**Tuning the volume per atom of ZrAgTeSe (R3m) by pressure**

At which pressure does the volume per atom of ZrAgTeSe (R3m) come to 21.711 Å³? The answer is found by calculations with PBEsol in VASP. A deviation of up to 0.100 Å³ is accepted. Only the settings 0, 2, 4, 6 and 8 GPa are available for runs.

The first run is at 0 GPa. It gives 22.798 Å³. The value so far is too high. Since pressure lowers the volume per atom, the next setting is taken from the side this points to. That setting is 2 GPa. It gives 22.215 Å³. The linear estimate through the two latest points is 3.7 GPa. Rounded to an available setting, this is 4 GPa. The calculation there gives 21.703 Å³. The result matches the target of 21.711 Å³ within the tolerance. No further runs are needed.